# Search over biaxial strain in the (001) plane for a wanted density of Sr2ZrRuO6 (I4/m)

Which biaxial strain in the (001) plane gives Sr2ZrRuO6 (I4/m) a density of 5.460 g/cm³ within 0.010 g/cm³? Runs with CHGNet 0.3.0 in the chgnet package answer this. Of all settings, only 0, +1.2, +2.4 and +3.6 % can be used for runs.

At 0 % the value is 5.719 g/cm³. +2.4 % comes next, because the value is too high and stretching a crystal usually lowers its density. It yields 5.549 g/cm³. A straight line through the last two results points to about +3.7 %. The nearest setting, +3.6 %, gives 5.462 g/cm³. The search is complete after three runs, as this result lies within tolerance.